Out of 12 crystals of space group P6_3/mmc, one with a minimum direct gap of 4.44 eV is wanted, within 0.10 eV. The minimum direct gap of each candidate is calculated separately, with r2SCAN in GPAW. Earlier calculations give the formation energy of each candidate, as listed below.

```
candidate,formation energy (eV/atom)
LiAlO2,-2.6832
ScInCd2O5,-1.9998
YAlO3,-3.5284
ScZn4AlO7,-2.3648
BaTiO3,-3.2121
Ba3SrTa2O9,-3.2384
Cs3AuTe,-0.6208
SrAl2As2,-0.8260
LiBC,-0.4683
CsBr,-2.0635
CsCdBr3,-1.6159
Cs3AgS,-0.5938
```

Among crystals of space group P6_3/mmc, a higher formation energy has mostly gone together with a smaller minimum direct gap in earlier results, and the search uses this to choose the next candidate.

We start with BaTiO3, which gives 2.09 eV. This is too low, so the next candidate has a lower formation energy: YAlO3, whose formation energy is -3.5284 eV/atom. It gives 4.74 eV. A linear estimate from the last two results places the target near a formation energy of -3.4926 eV/atom. The closest remaining candidate is Ba3SrTa2O9 (-3.2384 eV/atom), which gives 4.44 eV. With this result, the search for a crystal near 4.44 eV is complete.